A screen of crystals that contain niobium for a chosen minimum direct gap

The target is a minimum direct gap of 2.339 eV, within 0.090 eV, and the candidates are 13 crystals that contain niobium. Calculations with PBEsol in SIESTA 5.4.2 are run for one candidate after another. For all candidates, the mean atomic mass is available before the search begins. The values are as follows.

| candidate | structure | mean atomic mass (u) |
|---|---|---|
| CsNbF6 | R-3 | 42.48 |
| K2TaNbO6 | Fm-3m | 44.80 |
| NbInC2 | P6_3mc | 57.94 |
| K3Nb3B2O12 | P31m | 30.48 |
| RbNbO3 | Amm2 | 45.27 |
| K3NbO8 | I-42m | 28.18 |
| Nb2GeO6 | P-3m1 | 39.38 |
| LaNb2InO7 | I-4m2 | 50.14 |
| TaNbAl2O8 | P2 | 37.98 |
| NbAlO4 | I-4m2 | 30.65 |
| K3TaNb2O9 | Cm | 41.87 |
| ScNbCo2Sb2 | R3m | 83.21 |
| Li2TaNbO6 | Pmm2 | 38.37 |

Previous results for crystals that contain niobium point to a common trend, in which candidates with a higher mean atomic mass mostly have a smaller minimum direct gap. This trend is used to pick the next candidate. For the first candidate, K3NbO8, the calculation gives 2.802 eV. The last result exceeds the target, so K3Nb3B2O12 is calculated next, with a higher mean atomic mass of 30.48 u. It gives 2.291 eV. This crystal is the one that was looked for, so the search ends here.